The strain normal to the plane of MgZn4O5 (I-4) is to reach −1.377 %, within 0.300 %, by a suitable choice of biaxial strain in the (001) plane. Calculations with MACE-MPA-0 in MACE 0.3.16 find it. The available settings are limited to -2, -1, +1 and +2 %.

We begin at −1 % and obtain 1.428 %. So far the result is too high, and a crystal that is stretched in a plane usually gets thinner across it. This points to +2 %, which gives −3.029 %.

By a straight line through the last two runs, the target lies at about +0.9 %. Running +1 %, the closest available, yields −1.467 %. This is within the tolerance, and the search stops here, after three runs.